# Screening crystals of space group P4/mmm for a target mean nearest-neighbour distance

Which of these 12 crystals of space group P4/mmm has a mean nearest-neighbour distance of 2.071 Å, within 0.020 Å? We calculate the mean nearest-neighbour distance one candidate at a time, using MACE-MPA-0 in MACE. For every candidate, the mean atomic mass is known in advance. It is given below.

```
candidate  mean atomic mass (u)
Fe2PdPt                     103
V13Cu3                       53
NbInPb2O6                    72
Ba2HfTiO6                    60
SnPb3Te3S                   144
Sr2TaRuO6                    55
La2YSc3O9                    43
RuPbSO2                      74
Ca2LiGaO4                    28
SrSc2HfO6                    45
Ni3RuSi8                     42
Ba2AlSbO6                    52
```

The choice follows a trend seen in earlier results. For crystals of space group P4/mmm, those with a higher mean atomic mass mostly have a larger mean nearest-neighbour distance. Run 1 is SnPb3Te3S. The mean nearest-neighbour distance comes out at 3.106 Å. Above target. Next candidate: La2YSc3O9, whose mean atomic mass is lower at 43 u. Result: 2.188 Å. By a straight line through the last two results, the target lies near 30 u in mean atomic mass. Ca2LiGaO4 is closest at 28 u. It gives 2.065 Å. Ca2LiGaO4 meets the target with 2.065 Å. The search took three runs.